**Finding the biaxial strain in the (001) plane at which NaCl (rock salt) has the desired volume per atom**

The task is to find the biaxial strain in the (001) plane that gives NaCl (rock salt) a volume per atom of 20.90 Å³ within 0.05 Å³. Each run is an LDA calculation in SIESTA 5.4.2. The set of possible settings is fixed: -1.5, -0.75, 0, +0.75 and +1.5 %.

Starting at 0 %, the result is 20.63 Å³. So far the value is too low. The next setting follows from the fact that stretching a crystal usually gives it more volume, which points to +1.5 %. Its result is 21.15 Å³. Drawing a straight line through the last two results gives roughly +0.78 %. The next run is at +0.75 %, the nearest available setting, and gives 20.89 Å³. The value is acceptably close to 20.90 Å³, so no further runs are needed.

All runs mentioned so far are collected below in the order they were run.

```
strain (%)  volume per atom (Å³)
0                          20.63
1.5                        21.15
0.75                       20.89
```